This section looks for one among 14 films with (11-20) faces with an electron affinity of 3.836 eV, within 0.100 eV. Candidates are calculated one at a time with PBE+D3 in CP2K. The crystal structures had been relaxed with PBEsol before these calculations.

The following table collects known values. It lists the band gap of each candidate, as found in earlier calculations.

| candidate | crystal structure | film | band gap (eV) |
|---|---|---|---|
| Ba2Ag2BiP(11-20) | P-6m2 | 9.4 Å | 0.584 |
| AlInAsP(11-20) | P3m1 | 6.1 Å | 0.839 |
| Mg2ZnS3(11-20) | P-3m1 | 7.3 Å | 1.638 |
| Al5As4P(11-20) | R3m | 8.0 Å | 1.183 |
| AlGaAsN(11-20) | R3m | 7.1 Å | 0.468 |
| MgGeAsP(11-20) | R3m | 8.0 Å | 0.401 |
| LaAgO2(11-20) | R-3m | 3.8 Å | 2.804 |
| MgZnSe2(11-20) | – | 8 Å, Se at the surface | 2.292 |
| Mg2ZnO3(11-20) | P-3m1 | 4.5 Å | 0.348 |
| Al2InP3(11-20) | P3m1 | 5.9 Å | 0.559 |
| LaAlO3(11-20) | R-3c | 5.4 Å | 3.780 |
| AlInCdO4(11-20) | R3m | 5.0 Å | 1.015 |
| SiGe2Sn(11-20) | R3m | 8.2 Å, H-capped | 1.056 |
| Ga2In3As2P3(11-20) | R3m | 6.1 Å | 0.496 |

Among films with (11-20) faces, the band gap and the electron affinity mostly move in opposite directions. So a larger band gap points to a smaller electron affinity. This guides the next choice. The search starts with Mg2ZnS3(11-20). It gives 3.690 eV. This lies below the target. A crystal with a smaller band gap is tried next: SiGe2Sn(11-20), at 1.056 eV. The result is 3.489 eV. The result for SiGe2Sn(11-20) goes the wrong way. The band gap is therefore not the only factor. The search continues. With the result too low, Ba2Ag2BiP(11-20) is chosen for its smaller band gap of 0.584 eV. It yields 2.945 eV. For Ba2Ag2BiP(11-20), the value moved away from the target, against the rule. The band gap alone does not decide the result. The search continues. To bring the value up toward the target, we try a smaller band gap. Mg2ZnO3(11-20), at 0.348 eV, gives 3.825 eV. That matches the target. No further crystal needs to be checked.